Using LAMMPS with Stillinger-Weber, runs at several values of the share of Hg replaced by Cd are made until the shear modulus of HgS (zinc blende) is within 0.9 GPa of 24.0 GPa. Runs are available only at the following settings: 0, 25, 50, 75 and 100 %.

The first run, at 25 %, gives 28.1 GPa. Since the result lies above the target and one run says nothing about the trend, a second run is made at 75 %. It yields 36.8 GPa. Drawing a straight line through the last two results puts the target near 1 %. The closest setting on offer is 0 %, and it gives 24.2 GPa. That falls within the tolerance, which completes the search in three runs.